# Selecting crystals of space group P3m1 by band gap

The band gap of 10 crystals of space group P3m1 is calculated one by one with PW91 in Quantum ESPRESSO 7.5 until one comes to 0.48 eV within 0.09 eV. All crystal structures are those relaxed with PBEsol before the present runs.

For every candidate the mean atomic mass is available beforehand:

| candidate | mean atomic mass (u) |
|---|---|
| AlInSbN | 69.4 |
| ScGaN2 | 35.7 |
| ScBN2 | 20.9 |
| ScAlN2 | 25.0 |
| ScInN2 | 46.9 |
| GaInSb2 | 107.0 |
| ScAlGaN3 | 30.6 |
| HgPbBi2 | 206.4 |
| BaCaY2Mg8 | 45.8 |
| AlGa5As6 | 68.8 |

Earlier results for crystals of space group P3m1 show that those with a higher mean atomic mass mostly have a smaller band gap. This trend guides the choice of candidates, and it applies only to crystals of space group P3m1.

Starting with GaInSb2, the calculated band gap is 0.00 eV. The result falls short of the target. Next is AlInSbN, whose mean atomic mass is lower at 69.4 u, and it gives 0.00 eV. The next candidate, ScInN2, has a lower mean atomic mass of 46.9 u and gives 1.47 eV. By linear estimate from the last two results, the target lies near a mean atomic mass of 62.1 u. The closest remaining candidate, AlGa5As6 at 68.8 u, gives 0.48 eV. The search stops here, since this crystal meets the target. Total: four runs.